Target: mean nearest-neighbour distance of Ti4AlSi3 (Pm) equal to 2.4769 Å, tolerance 0.0005 Å. Variable: biaxial strain in the (010) plane. Method: PBEsol. Program: VASP 6.6.1. Runs are available only at the following settings: -2.4, -1.6, -0.8 and 0 %.

Run 1, at 0 %: 2.4868 Å. As stretching a crystal usually moves its atoms apart, a value that is too high indicates on which side to continue. The next run uses -1.6 % and yields 2.4805 Å. A straight line through the last two runs reaches the target at about -2.51 %. The nearest available setting is -2.4 %, which gives 2.4767 Å. This meets the target within the tolerance, which concludes the search.